# On the choice of biaxial strain in the (0001) plane for a given density of CaCuP (P6_3/mmc)

The aim is to find the biaxial strain in the (0001) plane at which the density of CaCuP (P6_3/mmc) reaches 4.13 g/cm³, within 0.01 g/cm³. This is determined by a series of PBEsol calculations in VASP. Calculations are available only at the following settings: -1.5, -0.75, 0, +0.75 and +1.5 %.

The search begins at 0 %, where the result is 4.16 g/cm³.

The result up to this point is too high. Given that stretching a crystal usually lowers its density, the setting +0.75 % is examined next. It gives 4.13 g/cm³.

The result lies within the tolerance, so the search is concluded.